This section determines, by CHGNet 0.3.0 calculations in the chgnet package, the biaxial strain in the (0001) plane that brings the in-plane stress of Ti4C3N (R-3m) to -10.131 GPa within 0.900 GPa. Only the settings -2.4, -1.2, +1.2 and +2.4 % can be computed.

Starting at +1.2 %, the result is 4.168 GPa.

The current result is too high, and more stretching needs more tensile stress. The search therefore moves to -2.4 %. Result: -9.985 GPa. The tolerance is met, and no further runs are needed. The search took two runs.